### Effect of pressure on the lattice parameter c of InSbTe3 (Cm), with a target value in view

At which pressure does the lattice parameter c of InSbTe3 (Cm) reach 6.48 Å, within 0.02 Å? I answer this with PBEsol calculations in GPAW 26.7.0. Available settings: 0, 0.5, 1 and 2 GPa. Calculations at other settings are not possible.

I start at 0 GPa and obtain 6.67 Å. So far the result is too high. Because pressure usually shortens the lattice parameters, the next run used 0.5 GPa. It gives 6.53 Å. The value moved the right way but stopped short, so I try 2 GPa, further along. It gives 6.35 Å. A straight line through the last two runs reaches the target at about 0.92 GPa. The nearest available setting is 1 GPa, which gives 6.45 Å. I stop here without a hit. The target, 6.48 Å, falls between the results for the adjacent settings 0.5 GPa and 1 GPa, and neither result is close enough. I record 1 GPa as the closest, with 6.45 Å, and a linear estimate of about 0.81 GPa for the point where 6.48 Å would be reached.

For reference, I give the full list of runs in the order in which they were carried out.

| pressure (GPa) | c (Å) |
|---|---|
| 0 | 6.67 |
| 0.5 | 6.53 |
| 2 | 6.35 |
| 1 | 6.45 |